The aim is to find, among 11 point defects in crystals that contain arsenic, one with a change in volume per atom of 2.430 % to within 0.200 %. I compute the change in volume per atom for one candidate at a time using LDA in VASP. Earlier calculations give the distance to the site's neighbours for each candidate, as summarised below.

```
candidate    crystal structure                                                                defect  mean distance to neighbours (Å)
AlInAsP                    R3m                                            Si-doped, cell of 28 atoms                            2.334
Al2In2As3P                 R3m                                            Mg-doped, cell of 32 atoms                            2.535
Al2SbAs                    R3m  Zn-doped, +1.5% biaxial strain in the (0001) plane, cell of 28 atoms                            2.536
AlB3As2P2                  R3m                                            Ge-doped, cell of 32 atoms                            2.056
In3As2N                   P3m1                                                              12.5% Ge                            2.548
Al3AsP2                  I-4m2                                            Ti-doped, cell of 30 atoms                            2.402
In2AsP                   P-4m2                                                              12.5% Pb                            2.695
GaInSbAs                   R3m  Sn-doped, +1.5% biaxial strain in the (0001) plane, cell of 28 atoms                            2.687
GaAs                  wurtzite                                             C-doped, cell of 36 atoms                            2.011
GaAlAs2                    R3m                                             P-doped, cell of 28 atoms                            2.366
AlIn6Sb3As4               Imm2                                                                25% Si                            2.620
```

Since earlier results for point defects in crystals that contain arsenic mostly pair a larger distance to the site's neighbours with a larger change in volume per atom, I use the distance to the site's neighbours to pick which candidate to try.

For the first candidate, Zn-doped Al2SbAs, the calculation gives 0.321 %.

Since the value is too low, the next candidate should have a larger distance to the site's neighbours. I take Sn-doped GaInSbAs (2.687 Å), which yields 0.967 %.

With the result below the target, I move to In2AsP with 12.5% Pb, whose distance to the site's neighbours of 2.695 Å is larger. The calculation gives 2.976 %.

I stopped the search once no untried candidate remained with distance to the site's neighbours between 2.687 Å and 2.695 Å, the range implied by my results and by the search rule. In total I made three runs. The closest I came was In2AsP with 12.5% Pb's 2.976 %.